At what pressure does the lattice parameter c of AgInTe2 (I-42d) come to 12.7750 Å, within 0.0200 Å? This is settled by calculations with MACE-MPA-0 in MACE 0.3.16. No settings other than 0, 1, 2, 3 and 4 GPa were accessible to the calculations.

The search starts at 0 GPa, which gives 12.8720 Å. The result is too high, and because pressure usually shortens the lattice parameters, the search moves to 2 GPa, where the value is 12.6702 Å.

By a linear estimate from the last two runs, the target lies at about 1.0 GPa. The nearest setting, 1 GPa, yields 12.7684 Å. The result meets the target of 12.7750 Å within the tolerance, so the search stops here.